For TaNbCo6 (P4/mmm), the pressure is sought at which the lattice parameter a equals 3.59 Å to within 0.01 Å. The runs were made in UPET 0.3.1 with PET-OMAD-S. For this question, results can be obtained at 0, 4, 8, 12 and 16 GPa only.

A first run was made at 16 GPa, giving 3.52 Å. With the value so far being too low, the search is moved towards 12 GPa, because pressure usually shortens the lattice parameters. This run gives 3.53 Å. The direction of the last step was correct, but it did not go far enough. At 8 GPa, further on, 3.55 Å was obtained. A straight line through the last two runs reaches the target at about 0.0 GPa. The nearest available setting, 0 GPa, was run next and gave 3.59 Å. At 0 GPa, a value of 3.59 Å was found, which meets the target of 3.59 Å. The search took four runs.